Searching crystals that contain bromine for a target mean nearest-neighbour distance

We look for a crystal among 10 crystals that contain bromine whose mean nearest-neighbour distance is 2.990 Å, to within 0.070 Å. Candidates are calculated one by one with r2SCAN+D3(BJ)-ATM in the unnamed plane-wave code.

The following table lists the known mean atomic mass of each candidate.

| candidate | mean atomic mass (u) |
|---|---|
| ZnH10C10Br4N2 (P2_1/c) | 20.12 |
| Nb2Br7Cl (Cm) | 78.06 |
| SnH9C3Br (P2_1/m) | 17.41 |
| CaCdBr4 (P2/m) | 78.68 |
| LaBr2Cl (Pm) | 83.54 |
| Ti4BrN4Cl3 (Fmm2) | 36.15 |
| NaBr (rock salt) | 51.45 |
| CuH12C4Br2N20 (P4nc) | 14.45 |
| TaSbBr8 (P2/m) | 94.19 |
| Nb2Br3Cl5 (P1) | 60.28 |

The choice is guided by what earlier results show for crystals that contain bromine: where the mean atomic mass is higher, the mean nearest-neighbour distance is mostly larger as well.

First we calculate CaCdBr4, which gives 2.815 Å. Too low. Moving to a higher mean atomic mass, the search takes LaBr2Cl, at 83.54 u, which returns 3.025 Å. That matches the target of 2.990 Å, so this crystal is the one sought.